Calculations with Quantum ESPRESSO 7.5, using PBEsol, are performed candidate by candidate in order to find which of 12 crystals that contain antimony has a minimum direct gap of 2.7 eV, within 0.1 eV.

From earlier work, the formation energy is available for each of the candidates, and is collected in the following table.

\begin{tabular}{lr}
\hline
candidate & formation energy (eV/atom) \\
\hline
NaSbTeSe (R3m) & -0.536 \\
AlGa2SbAs2 (Imm2) & -0.239 \\
NaV4SbO12 (P-1) & -2.219 \\
Sr2NbSbO6 (Amm2) & -2.549 \\
ScGaSb2 (P3m1) & -0.221 \\
AlGa2Sb2As (P3m1) & -0.187 \\
K3SbS3 (R3c) & -0.979 \\
AlGa6Sb7 (Imm2) & -0.121 \\
BiSbSe3 (Pnma) & -0.303 \\
Al3GaInSb5 (Imm2) & -0.104 \\
Al8Ga2Sb5AsP4 (C2) & -0.253 \\
GaSbO4 (C2/m) & -1.518 \\
\hline
\end{tabular}

Which candidate to try is decided with reference to crystals that contain antimony, for which earlier work shows that a higher formation energy is mostly accompanied by a smaller minimum direct gap.

First in line is AlGa6Sb7, with a calculated minimum direct gap of 0.2 eV.

The next candidate, Sr2NbSbO6, has a lower formation energy, namely -2.549 eV/atom, since the last result was too low. Its value is 2.7 eV.

This crystal therefore meets the requirement, and the search is complete.